The task is to find the biaxial strain in the (001) plane at which ZrHfO4 (Pc) has a density of 8.43 g/cm³, to within 0.01 g/cm³, using calculations with PBEsol in VASP 6.6.1. Keep in mind that runs are available only at -1.5, -1, -0.5 and 0 %, so the answer has to be one of these values.

As a starting point we take 0 %, and the result is 8.35 g/cm³. Since the value is too low and stretching a crystal usually lowers its density, there is no need to test settings on the other side. The next run, at -0.5 %, produces 8.41 g/cm³. The result improved but did not reach the target, so we continue to -1.5 %, where the calculation gives 8.52 g/cm³. With the target enclosed by the runs at -1.5 % and -0.5 %, a setting between the two, -1 %, is the natural next step. It yields 8.46 g/cm³. At this point the search stops without success: the settings -1 % and -0.5 % are adjacent, their results bracket the target of 8.43 g/cm³, and both lie outside the tolerance. The nearest result belongs to -0.5 % and is 8.41 g/cm³. A straight line through the two points crosses the target near -0.70 %.